Question: at which biaxial strain in the (001) plane does the in-plane stress of Zr2Hf2Si3Ge (Pm) reach 3.2 GPa, within 0.6 GPa? Calculations with PBEsol in VASP answer it. Runs are available only at -2.4, -1.2, +1.2 and +2.4 %.

Starting at -2.4 % gives -6.9 GPa.

Current value: too low. It is known that more stretching needs more tensile stress. That points to -1.2 %, which gives -3.3 GPa.

A linear estimate from the last two runs puts the target at about +1.0 %. The next run is at +1.2 %, the nearest setting. Result: 3.1 GPa.

This is within the tolerance. The search ends.